At which pressure does the entropy at 298 K of PdTe2 (CdI2 type) reach 41.43 J/(K·mol of atoms), within 0.05 J/(K·mol of atoms)? Calculations with PBEsol in VASP 6.6.1 answer this. Only the settings 0, 0.5, 1 and 2 GPa are available for the runs, so the answer has to be one of these.

Starting at 0 GPa, we obtain 41.68 J/(K·mol of atoms).

Next comes 0.5 GPa, which gives 41.42 J/(K·mol of atoms). It is chosen because the first run, made at the extreme setting, gave a value that was too high, so only settings on the opposite side are left to try. This is within the tolerance of the target, so the search ends here.